This experiment determines, with HISS in the unnamed code, the share of S replaced by Te at which GeS2 (I-42d) has a maximum gap near the Fermi level within 0.03 eV of 3.45 eV. Geometries were taken from a prior relaxation with HSE06. No setting other than 0, 3.12, 5 and 12.5 % can be used in the runs.

First setting: 12.5 %. Result: 3.12 eV.
Since the result at the extreme setting was already too low, the search continues on the one remaining side with 3.12 %, which gives 3.43 eV.
With this result inside the tolerance, the search is concluded.